# Dependence of the mean nearest-neighbour distance of GaCuSeS (P3m1) on the biaxial strain in the (11-20) plane and search for a target value

Calculations with PET-OMat-S, performed in UPET, are used to find the biaxial strain in the (11-20) plane that brings the mean nearest-neighbour distance of GaCuSeS (P3m1) to 2.324 Å within 0.001 Å. The settings accessible to the calculations are restricted to -1, -0.5, 0, +0.5 and +1 %.

A first run at +1 % gives 2.344 Å.

Because stretching a crystal usually moves its atoms apart, and the current value is too high, the search was moved to 0 %. There, 2.333 Å was obtained.

Assuming a linear dependence between the last two points, the target would be reached at about −0.82 %. At −1 %, the nearest setting available, 2.324 Å is obtained.

The result therefore agrees with the target of 2.324 Å within the tolerance, so no further runs were made. In total, three runs were required.

A complete list of the runs, arranged in the sequence in which they were carried out, is given in the table below.

| strain (%) | mean nearest-neighbour distance (Å) |
|---|---|
| 1 | 2.344 |
| 0 | 2.333 |
| −1 | 2.324 |